Search for the strain along [110] under uniaxial stress at which ZrHfO4 (P-4m2) reaches a target volume per atom

The volume per atom of ZrHfO4 (P-4m2) is to reach 11.22 Å³, within 0.01 Å³, by choice of the strain along [110] under uniaxial stress. Runs use PET-OMat-S+D3(BJ) in UPET. The settings open to calculation are -1.6, -0.8, 0, +0.8 and +1.6 %, and no others.

At 0 % the result is 11.16 Å³. The value so far is too low. Since stretching a crystal usually gives it more volume, the next run uses +0.8 %, which gives 11.22 Å³. This is within the tolerance. The search is complete after two runs.